The task is to find the share of Se replaced by S at which the lattice parameter c of ZrSe2 (CdI2 type) reaches 6.1692 Å, within 0.0200 Å. Calculations with r2SCAN+D3(BJ) in VASP answer it. Only 0, 25, 50, 75 and 100 % can be used. Other settings are not available for runs.

The opening run uses 75 %. It yields 5.9510 Å. The value is too low. With only one run, the right direction is unclear. The second run, at 50 %, gives 6.0407 Å.

The last two runs suggest, on a straight line, a setting of about 14 %. The nearest available one is 25 %. At 25 %, the value is 6.1150 Å. A straight line through the last two runs reaches the target at about 7 %. The nearest available setting is 0 %. It gives 6.1677 Å. The target is met. The search ends here, after four runs.